Searching among crystals that contain hafnium for a chosen shear modulus

This search covers 11 crystals that contain hafnium. The aim is a shear modulus of 33.1 GPa, within 3.0 GPa, calculated with PET-OMat-S in UPET 0.3.1, one crystal after another.

Below, the table gives each candidate with its formation energy from earlier calculations.

| candidate | formation energy (eV/atom) |
|---|---|
| HfTiCuBi3 (Pmm2) | 0.00 |
| ZrHf2WN4 (P2/m) | -1.35 |
| HfTaCrN3 (P3m1) | -1.07 |
| Zr2Hf2Nb2C3N3 (Pm) | -1.27 |
| ZrHfSi3Ge (Cm) | -0.57 |
| Hf2Ni8AsP3 (Amm2) | -0.71 |
| HfFe4W (P6_3mc) | -0.12 |
| Zr3Hf5S4 (Cm) | -1.05 |
| HfTiGa4 (Pmmm) | -0.29 |
| HfSiN2 (P4/mmm) | -0.61 |
| Hf2TiTaN4 (Cmmm) | -1.58 |

Earlier results for crystals that contain hafnium show that those with a higher formation energy mostly have a lower shear modulus. This guides the choice of candidates.

We start with HfFe4W and get 66.7 GPa. Since the value is too high, we try HfTiCuBi3, which has a higher formation energy (0.00 eV/atom). Result: 34.3 GPa. This crystal is the one the search looks for, so it stops here.